The question here is which biaxial strain in the (0001) plane brings the density of In4SbAsP2 (R3m) to 4.84 g/cm³, within 0.01 g/cm³. We answer it with LAK calculations in VASP. Only -0.8, 0, +0.8 and +1.6 % are available as settings for the runs.

At +0.8 %, the first calculation comes out at 4.89 g/cm³.

With the current value too high, we can use a simple physical fact. Stretching a crystal usually lowers its density. Following this, the search moves to +1.6 % and obtains 4.84 g/cm³.

This meets the target of 4.84 g/cm³ within the tolerance, so no further runs are needed. In all, the search took two runs.